Search over pressure for the volume per atom of PbI2 (CdI2 type)

Goal: find the pressure at which the volume per atom of PbI2 (CdI2 type) reaches 20.0 Å³, within 0.6 Å³. Calculations with PBE+D3(BJ) in the unnamed code. Runs are possible only at 0, 1.8, 4.2, 9, 18, 30, 45 and 60 GPa.

Starting at 0 GPa: 41.8 Å³.

As pressure lowers the volume per atom, a value that is too high calls for a step toward 4.2 GPa. That run gives 35.2 Å³.

The last two runs put the target at about 13.9 GPa on a straight line. The closest setting, 18 GPa, gives 27.5 Å³.

A straight line through the last two runs reaches the target near 31.4 GPa. Nearest available setting 30 GPa gives 24.1 Å³.

Drawing a line through the last two results gives about 44.5 GPa. At 45 GPa the result is 21.1 Å³.

Still short of the target. Further on, at 60 GPa: 19.6 Å³.

The target is met within tolerance after six runs. No further runs.

Interpolated setting for exactly 20.0 Å³: about 56.00 GPa.

Below is each run from this entry, listed in the order it was made.

| pressure (GPa) | volume per atom (Å³) |
|---|---|
| 0 | 41.8 |
| 4.2 | 35.2 |
| 18 | 27.5 |
| 30 | 24.1 |
| 45 | 21.1 |
| 60 | 19.6 |